### Finding the pressure that gives AlInAsP (Pmm2) a wanted minimum direct gap

Question: what pressure gives AlInAsP (Pmm2) a minimum direct gap of 1.62 eV, within 0.01 eV? Runs at several settings with SCAN in GPAW 26.7.0 answer it. The calculations are limited to 0, 0.5, 1 and 1.5 GPa, and no other settings are possible.

The first run, at 0 GPa, gives 1.51 eV. First run: extreme setting, value too low. Only the settings on one side remain, so 0.5 GPa comes next. Result: 1.55 eV. From the last two results, a straight line meets the target at roughly 1.38 GPa. The run at 1.5 GPa, the closest available, gives 1.63 eV. The result falls within the tolerance. No further runs are needed.